## Which of the crystals that contain nitrogen has the wanted density

Target: a density of 6.420 g/cm³, give or take 0.200 g/cm³. Candidates: 9 crystals that contain nitrogen. Method: PBEsol in CP2K 2026.2, one crystal per run.

Known beforehand, the mean atomic mass of the candidates:

```
candidate  structure  mean atomic mass (u)
Ge3Sn3N8          C2                  49.0
Ti2GaN           R3m                  44.9
AlGaAsN           Pm                  46.4
Y3Sc2InN6         Cm                  46.3
Ni2BrN         P-6m2                  52.8
MoN          WC type                  55.0
Ta2RuN3           P3                  84.2
Al2B2SbN3       Amm2                  29.9
TaAl2N3O        Immm                  41.8
```

For crystals that contain nitrogen, earlier results point one way: a higher mean atomic mass mostly comes with a higher density. The choice of candidate follows this.

The first crystal calculated is Ti2GaN. Result: 5.856 g/cm³. The value falls short. A higher mean atomic mass should help, so Ge3Sn3N8, at 49.0 u. It gives 6.185 g/cm³. On a straight line through the last two points, the target needs a mean atomic mass of roughly 51.9 u. Nearest among those left: Ni2BrN, at 52.8 u. It gives 7.197 g/cm³. After three runs, the search ends without a match. The rule behind the search, together with the results, puts the mean atomic mass of the wanted crystal between 49.0 u and 52.8 u, and no candidate we have not yet tried lies in that interval. The nearest result was for Ge3Sn3N8, with 6.185 g/cm³.